Which share of Se replaced by S gives Pb2TeSe (Pmmm) a volume per atom of 30.087 Å³, within 0.070 Å³? Runs with PBEsol in VASP 6.6.1 are used to find it. Runs are available only at 0, 33.3, 66.7 and 100 %.

Starting at 33.3 %, the calculation gives 30.510 Å³. The value exceeds the target. With only one run the direction is unclear. At 100 %, the second run gives 29.588 Å³. A straight line through the last two results meets the target near 64 %. The run at 66.7 % gives 30.078 Å³. The search finished after three runs. The last result is within the tolerance.